The aim is to find the strain along [11-20] under uniaxial stress at which the volume per atom of AlGaPN (P3m1) reaches 15.361 Å³, within 0.010 Å³, using PBEsol calculations in VASP 6.6.1. We can run the calculations at -3, -2, -1 and 0 %, and at no other settings.

The first run, at -2 %, gives 15.298 Å³. So far the result is too low. It is known that stretching a crystal usually gives it more volume. Following this, the search moves to 0 % and obtains 15.430 Å³.

Following a linear estimate from the last two results, the target lies near -1.0 %, so the next run is at -1 %. It gives 15.362 Å³. Here the result falls within the tolerance around the target 15.361 Å³, and the search ends.

Below, the runs described in this report are given in the order in which they were performed.

| strain (%) | volume per atom (Å³) |
|---|---|
| -2 | 15.298 |
| 0 | 15.430 |
| -1 | 15.362 |